This section looks for a formation energy of -0.697 eV/atom, within 0.080 eV/atom, among 10 crystals of three elements. We compute the formation energy of each candidate separately, with PBE in VASP.

Earlier calculations give the mean nearest-neighbour distance of each candidate. The table lists these values.

```
candidate  structure  mean nearest-neighbour distance (Å)
Ta4V3C7         R-3m                                 2.16
CoAuGe2       Pmn2_1                                 2.45
Ge3SnO8         Pmmm                                 1.93
KFeTe2          C2/c                                 2.81
Ti5TaC4         P3m1                                 2.11
YGa2N3          Immm                                 2.15
TiBrCl          Imma                                 2.75
BaBe3O4        P-62c                                 1.74
NiPdGe          Amm2                                 2.42
PbTiO3          Amm2                                 1.99
```

Earlier work on crystals of three elements shows a trend. A larger mean nearest-neighbour distance mostly comes with a higher formation energy. The next candidate is chosen with this in mind.

For BaBe3O4, the first candidate, the formation energy is -2.714 eV/atom. Too low. The next candidate should have a larger mean nearest-neighbour distance. CoAuGe2, at 2.45 Å, gives 0.011 eV/atom. The last two results define a straight line. It meets the target at a mean nearest-neighbour distance of about 2.27 Å. Ta4V3C7, at 2.16 Å, is nearest among those left. It yields -0.543 eV/atom. A linear estimate from the last two results points to a mean nearest-neighbour distance near 2.08 Å. The closest remaining candidate is Ti5TaC4 (2.11 Å). Its result is -0.682 eV/atom. This crystal meets the target of -0.697 eV/atom. No more candidates need testing.